Aim of this experiment: find the share of S replaced by Te that brings the band gap of S (P3_121) to 0.832 eV (tolerance 0.090 eV). Method: PBE+D3(BJ), as implemented in GPAW 26.7.0. Each run must use one of the settings 0, 33.3, 66.7 and 100 %. Other settings are not available.

At 0 %, the first calculation gives 1.705 eV. Because the opening run was made at an extreme setting and already gave a value that is too high, the search can only move in one direction. We continue with 33.3 %, which yields 0.879 eV. The target is reached within the tolerance after two runs, and the search is complete.